Searching crystals of space group Fm-3m for a given elastic constant C11

The question is which of 11 crystals of space group Fm-3m has an elastic constant C11 of 305 GPa, within 9 GPa. To answer it, the elastic constant C11 is calculated with MACE-MPA-0 in MACE, one candidate after the other. The formation energy of each candidate is known from earlier calculations and is listed below.

| candidate | formation energy (eV/atom) |
|---|---|
| Ba2AlOsSe6 | -0.820 |
| Ca2TiSnO6 | -2.733 |
| K2TaSbO6 | -2.257 |
| Pb2SbPO6 | -1.417 |
| Ni7Ru | 0.077 |
| Sc6In2O | -0.956 |
| FePb2H6 | 0.147 |
| Ba2CdOsC6 | 1.598 |
| Ba2RuBiO6 | -1.947 |
| Mg2Sc6O | -0.669 |
| Sr2CdOsO6 | -1.927 |

Within crystals of space group Fm-3m, those with a higher formation energy have mostly shown a lower elastic constant C11 in earlier results, and this guides the search.

For Pb2SbPO6, the first candidate, the calculated elastic constant C11 is 198 GPa.

This is too low, so a crystal with a lower formation energy is tried next: Ca2TiSnO6, whose formation energy is -2.733 eV/atom. It gives 310 GPa.

The result is close enough to 305 GPa, so this crystal is the one the search was looking for.